The volume per atom of WSeS (Cm) as a function of strain along [010] under uniaxial stress: locating a target value

The aim here is to find the strain along [010] under uniaxial stress at which the volume per atom of WSeS (Cm) comes to 18.97 Å³, within 0.02 Å³. Each step is a vdW-DF-cx calculation run in SIESTA 5.4.2. Since calculations could be done at -1.5, 0, +1.5 and +3 % only, the question must be answered among these values.

A first calculation at 0 % yields 19.15 Å³. The value so far is too high. Since stretching a crystal usually gives it more volume, the next setting to try is -1.5 %, which gives 18.98 Å³. We have thus reached 18.97 Å³ within the tolerance, and the search finishes here.